**Progress on a search of crystals of space group P3m1 by transverse speed of sound**

Which of the 12 crystals of space group P3m1 reaches a transverse speed of sound of 2.821 km/s, within 0.080 km/s? We answer this by calculating candidates one at a time with PET-OMat-S+D3(BJ) in UPET. To guide the choice, the table gives the mean atomic mass of every candidate, which we already have.

| candidate | mean atomic mass (u) |
|---|---|
| Al3SbAs2 | 59 |
| Hg4Te3Se | 158 |
| Ga2InN3 | 49 |
| Al3Ga3As5P | 58 |
| Zn2BeSeS2 | 47 |
| Zn3HgTe4 | 113 |
| Al2SbAs | 63 |
| Mg4Te3Se | 70 |
| Zn2TeS | 73 |
| SrGaGeH | 58 |
| Ga4In2Sb3As3 | 92 |
| GaAlN2 | 31 |

Earlier results for crystals of space group P3m1 show that those with a higher mean atomic mass mostly have a lower transverse speed of sound. We use this to guide the choice of candidates. We started with Al3Ga3As5P, which gives 3.096 km/s. The target lies lower, so we went to a crystal with a higher mean atomic mass: Mg4Te3Se, at 70 u, which gives 1.704 km/s. The last two results define a straight line that reaches the target at a mean atomic mass of about 60 u. Among those left, Al3SbAs2 is closest (59 u), and its result is 2.969 km/s. That is too high, so the next candidate should have a higher mean atomic mass. We chose Al2SbAs, whose mean atomic mass is 63 u, and it gives 2.797 km/s. This is within the tolerance, so this crystal is the one sought.